# Tuning the volume per atom of ScGa2InO6 (R3) by pressure

Which pressure gives ScGa2InO6 (R3) a volume per atom of 10.670 Å³, to within 0.030 Å³? Calculations with PBEsol in VASP are used to find out. Consider only 0, 3, 6 and 12 GPa, since runs at any other setting are not possible here.

The run at 0 GPa returns 10.846 Å³. The current result is too high. It is known that pressure lowers the volume per atom. The search therefore moves to 6 GPa, which gives 10.508 Å³. The line through the two most recent results meets the target at roughly 3.1 GPa. Rounded to an available setting, this is 3 GPa, giving 10.671 Å³. Since this agrees with the target 10.670 Å³ within the tolerance, the search stops here.

The complete sequence of runs is summarized below.

| pressure (GPa) | volume per atom (Å³) |
|---|---|
| 0 | 10.846 |
| 6 | 10.508 |
| 3 | 10.671 |